**CdAuSb (P4/nmm): adjusting pressure to reach a set change in volume per atom**

Goal: a change in volume per atom of −1.26 % (within 0.20 %) for CdAuSb (P4/nmm), reached by changing the pressure. Calculations were done with LDA in the unnamed code. Only the settings 1, 2, 3 and 4 GPa were available for the runs.

A first run was made at 4 GPa and gave −4.68 %.
After the first run at the end of the range gave too low a value, the only settings left were on one side of it. We ran 2 GPa next. The result was −2.51 %.
A straight line through the last two runs reached the target at about 0.8 GPa. The nearest available setting was 1 GPa, which gave −1.31 %.
The value was within the tolerance, so we stopped after three runs.

For reference, all runs are given below in the order in which they were performed.

| pressure (GPa) | change in volume (%) |
|---|---|
| 4 | −4.68 |
| 2 | −2.51 |
| 1 | −1.31 |